Matching a required band gap within a set of crystals that contain arsenic

Using G0W0@PBEsol in VASP 6.6.1, the band gap is calculated for one candidate after another, in order to find which of 12 crystals that contain arsenic reaches 1.05 eV within 0.04 eV. The structures entering these calculations were taken from an earlier relaxation with PBE.

The following table gives the mean atomic mass of all candidates, as known beforehand.

| candidate | structure | mean atomic mass (u) |
|---|---|---|
| Al4AsP3 | P-43m | 34.47 |
| Al4SbAs2P | Pm | 51.31 |
| B2SbAs | P3m1 | 54.58 |
| AlGa2As2P | Imm2 | 57.87 |
| Al2AsP | P-4m2 | 39.96 |
| BaLiAs | P-6m2 | 73.06 |
| GaB2As3 | Imm2 | 52.68 |
| Li3As | P6_3/mmc | 23.94 |
| AlGa2As2P | I-4m2 | 57.87 |
| Al2GaSb2As | Pm | 73.69 |
| Al2InAs3 | Imm2 | 65.59 |
| Na4Au2SbAs | Amm2 | 85.32 |

Among crystals that contain arsenic, the band gap has in earlier results mostly fallen as the mean atomic mass rises, and the search is guided accordingly.

Starting with B2SbAs, the calculated band gap is 1.13 eV. The result lies above the target. The next choice is therefore AlGa2As2P (Imm2), whose mean atomic mass of 57.87 u is higher. Its result is 1.89 eV. The rule of thumb fails for AlGa2As2P (Imm2), whose result moved away from the target. The mean atomic mass is thus not decisive on its own, and further candidates are calculated. To lower the result, the search moves to a higher mean atomic mass: Na4Au2SbAs, with 85.32 u, gives 0.54 eV. The last two results, joined by a straight line, point to a mean atomic mass of about 74.95 u. The nearest candidate left is Al2GaSb2As (73.69 u), which gives 0.99 eV. A straight line through the last two results puts the target at a mean atomic mass of about 72.14 u. Of the crystals left, BaLiAs comes nearest, with 73.06 u. It gives 1.05 eV. This crystal therefore satisfies the condition, and the search ends after five runs.